Candidates from point defects in crystals that contain sulfur with a target change in volume per atom

The aim is to find, among 12 point defects in crystals that contain sulfur, one with a change in volume per atom of 1.036 %, within 0.100 %. Candidates are calculated one by one with PBE+D3(BJ) in the unnamed code.

The table lists the distance to the site's neighbours of every candidate, taken from earlier calculations.

| candidate | crystal structure | defect | mean distance to neighbours (Å) |
|---|---|---|---|
| VMoS4 | P-6m2 | Te-doped, cell of 24 atoms | 2.70 |
| Ga3InSe3S | P3m1 | As-doped, cell of 32 atoms | 2.42 |
| ReMo3S8 | Pmm2 | 3.12% Br | 2.60 |
| ZnIn2S4 | P6_3mc | Ga-doped, cell of 42 atoms | 2.33 |
| Nb2W2Se3S5 | P3m1 | Br-doped, cell of 36 atoms | 2.63 |
| Cu2TeS | P4mm | 12.5% Sb | 2.67 |
| Sn2TeSeS2 | P3m1 | As-doped, cell of 36 atoms | 2.69 |
| TaNbW2S8 | Cm | Sc-doped, cell of 24 atoms | 2.52 |
| Hf2SeS3 | P3m1 | Lu-doped, cell of 24 atoms | 2.63 |
| Ga3InSeS3 | P3m1 | P-doped, cell of 32 atoms | 2.31 |
| NbWS4 | P-6m2 | 6.25% Cl, +3% biaxial strain in the (0001) plane | 2.51 |
| Pt2Se3S | P3m1 | 8.33% Sb | 2.64 |

In earlier results for point defects in crystals that contain sulfur, the change in volume per atom is mostly larger when the distance to the site's neighbours is larger. This is used to choose the next candidate.

The search starts with Te-doped VMoS4, which gives 2.724 %. The value is above the target, so Sc-doped TaNbW2S8 comes next. Its distance to the site's neighbours, 2.52 Å, is smaller, and its result is 2.723 %. Since the value is above the target, a candidate with a smaller distance to the site's neighbours follows: Ga-doped ZnIn2S4, at 2.33 Å. Result: 1.045 %. It matches the target of 1.036 %. Search complete after three runs.